Adjusting the biaxial strain in its plane to reach a wanted band gap in Mo2Se3S (single layer)

We want the biaxial strain in its plane at which Mo2Se3S (single layer) has a band gap of 1.65 eV. A deviation of up to 0.02 eV is acceptable. The calculations use r2SCAN in VASP 6.6.1. Runs are possible only at the settings -1.5, -0.75, 0, +0.75 and +1.5 %.

Step 1: run at 0 %. The value is 1.57 eV. This is too low. One run alone does not tell us which way to go, so we try +0.75 %. It gives 1.48 eV.

A straight line through the last two runs reaches the target at about -0.67 %. The nearest available setting is -0.75 %. It gives 1.65 eV. This lies within the tolerance, so we are done.

Here are all the runs in a single table. The rows follow the sequence of the work.

| strain (%) | band gap (eV) |
|---|---|
| 0 | 1.57 |
| 0.75 | 1.48 |
| -0.75 | 1.65 |